Here we have 8 crystals with the rock-salt structure, and we look for one with a volume per atom of 31.3 Å³, within 0.8 Å³. The volume per atom is calculated for one candidate at a time with PBE0 in the unnamed code. For every candidate, the mean atomic mass is known in advance:

```
candidate	mean atomic mass (u)
PbTe	167.4
SiC	20.0
CaO	28.0
CsH	67.0
KCl	37.3
NaCl	29.2
SrTe	107.6
LiCl	21.2
```

Earlier results tell us something useful about crystals with the rock-salt structure: when the mean atomic mass is higher, the volume per atom is mostly larger as well. This guides which candidate we pick.

First we calculate LiCl and get a volume per atom of 16.7 Å³. To bring the value up, we go to a crystal with a higher mean atomic mass: SrTe, at 107.6 u. This gives 37.7 Å³. A linear estimate based on the last two results points to a mean atomic mass of about 81.3 u. We pick CsH, whose mean atomic mass of 67.0 u is nearest among the remaining crystals, and get 32.4 Å³. That is too high, so next we try a crystal with a lower mean atomic mass: KCl, whose mean atomic mass is 37.3 u. It gives 31.8 Å³. This crystal matches the target of 31.3 Å³, so we are done after four runs.